Matching a target band gap across films with (001) faces that contain oxygen

We search 16 films with (001) faces that contain oxygen for one with a band gap of 0.68 eV, within 0.10 eV, and calculate each candidate in turn with LDA in CP2K. Earlier calculations give the mean nearest-neighbour distance for every candidate, as the following table shows.

| candidate | crystal structure | film | mean nearest-neighbour distance (Å) |
|---|---|---|---|
| MgZnCdO3(001) | – | 9 Å, Cd at the surface | 2.0943 |
| NaSbO2(001) | C2/c | 8.7 Å | 2.0535 |
| Ga2O3(001) | C2/m | 11.4 Å | 1.8411 |
| ZrTiO4(001) | P2/c | 10.3 Å | 1.9207 |
| CdO(001) | rock salt | 21.2 Å | 2.3311 |
| CaMgZnO3(001) | – | 9 Å, Ca at the surface | 2.0959 |
| BiPO4(001) | Cmcm | 10.8 Å | 1.6663 |
| Zr3Si3S4O8(001) | – | 8 Å, S at the surface | 1.8315 |
| SnO2(001) | Pbcn | 10.5 Å | 1.9947 |
| MgZnCuO3(001) | – | 9 Å, Cu at the surface | 2.0140 |
| SnSO(001) | P2_13 | 8.6 Å | 2.1109 |
| TiO2(001) | – | 14 Å, O at the surface | 1.8266 |
| Ti2SeO3(001) | – | 9 Å, Se at the surface | 1.9048 |
| KSClO3(001) | – | 7 Å, S at the surface | 1.7487 |
| Ti2SO3(001) | – | 9 Å, S at the surface | 1.8862 |
| Ti3SO5(001) | – | 14 Å, S at the surface | 1.8635 |

For films with (001) faces that contain oxygen, earlier results link a larger mean nearest-neighbour distance to a smaller band gap in most cases, and we pick candidates accordingly.

We begin with CdO(001) and obtain a band gap of 0.00 eV.

This is too low, so we move to a crystal with a smaller mean nearest-neighbour distance: CaMgZnO3(001), with 2.0959 Å. It gives 1.43 eV.

The result is too high. Next comes SnSO(001), whose mean nearest-neighbour distance is larger at 2.1109 Å, and it yields 0.63 eV.

This is the crystal we look for, and no further candidates are needed.